**Finding a crystal with a given density among crystals that contain oxygen**

Among 12 crystals that contain oxygen, the task is to identify a crystal whose density equals 5.02 g/cm³ within 0.20 g/cm³. Each candidate in turn is calculated with TPSS in VASP.

The mean atomic mass of every candidate is already known and is listed in the following table.

```
candidate                  mean atomic mass (u)
TiSO5 (Pnma)                                 23
Ga3InO6 (Cm)                                 42
SrTiO3 (cubic perovskite)                    37
Y4Ti3SnO14 (R-3m)                            38
NbPbO3 (cubic perovskite)                    70
BaTaAsO2 (P4/mmm)                            85
Ba2ZrTiO6 (Fm-3m)                            51
Ga2O3 (C2/m)                                 37
CrPbO3 (cubic perovskite)                    61
HfZnO3 (R3c)                                 58
LuYSi2O7 (C2)                                39
GeO2 (Fd-3m)                                 35
```

Among crystals that contain oxygen, earlier results show that those with a higher mean atomic mass mostly also have a higher density. This trend guided the choice of candidates. The first candidate is Ga3InO6, and its density comes out as 5.87 g/cm³. The value exceeds the target, and the search therefore moves to a lower mean atomic mass. For GeO2, with a mean atomic mass of 35 u, the result is 2.76 g/cm³. By a linear estimate from the last two runs, the target lies at a mean atomic mass of about 40 u. The calculation for the nearest remaining candidate, LuYSi2O7 with 39 u, gives 5.11 g/cm³. The result agrees with the target of 5.02 g/cm³ within the tolerance, and the search among the crystals ends here.